The task is to find the strain along the line at right angles to a shortest lattice vector under uniaxial stress at which VSnSe4 (single layer) has a work function of 5.314 eV, to within 0.004 eV. Calculations with PBE, performed in VASP, provide the answer. Structural relaxation was carried out beforehand, with PBEsol. Only the settings -2, -1, 0 and +1 % can be used in the calculations.

At 0 %, the calculation yields 5.369 eV.

The result exceeds the target. With only one run, the direction is not yet known, so -2 % is tried next, giving 5.313 eV. At -2 % the value of 5.313 eV is close enough to the target, and the search is complete.